Among 12 crystals of space group Pmm2, we looked for one with a transverse speed of sound of 1.85 km/s, within 0.03 km/s. The transverse speed of sound was calculated with EAM in LAMMPS, candidate by candidate.

Each candidate came with a known mean atomic mass, shown below.

```
candidate,mean atomic mass (u)
FeCoNiCu,59.25
Co4Ni5Cu3,59.99
Fe2Ni5Pt,75.03
FeCoPt2,126.23
TiCu6W,76.62
Fe8Co4NiPd3,66.28
Fe2NiPt,91.37
Fe2Ni3Pd2Pt,86.96
Co3Ni2Pd3,76.68
TiAlAg6,90.26
Fe5Ni4AgPt2,84.34
NiCu7Ag2Pt2,92.45
```

Earlier results for crystals of space group Pmm2 showed a pattern. Those with a higher mean atomic mass mostly had a lower transverse speed of sound. This guided the choice.

The search began with Co3Ni2Pd3, which gave 2.31 km/s. This was too high. We picked NiCu7Ag2Pt2, with a higher mean atomic mass of 92.45 u. The result was 1.77 km/s. Fitting a straight line to the last two results gave a mean atomic mass of about 90.11 u. The next run was on TiAlAg6, with 90.26 u. The value was 1.87 km/s. This crystal met the target of 1.85 km/s. The search ended.